Choosing the biaxial strain in the (001) plane at which AlGa3O6 (Cm) attains a required mean nearest-neighbour distance

This section looks for the biaxial strain in the (001) plane at which the mean nearest-neighbour distance of AlGa3O6 (Cm) comes to 1.8566 Å (to within 0.0007 Å). The calculations use PET-MAD-S 1.6+D3(BJ) in UPET. The choice of settings is limited to -0.75, 0, +0.75 and +1.5 %, and no further values can be calculated.

A first calculation at 0 % yields 1.8478 Å. As things stand the result is too low. We know that stretching a crystal usually moves its atoms apart, and this points towards +0.75 %. That setting gives 1.8523 Å.

A straight line through the last two runs reaches the target at about +1.47 %. The nearest available setting is +1.5 %, which gives 1.8570 Å. This is within the tolerance of the target, and the search is complete.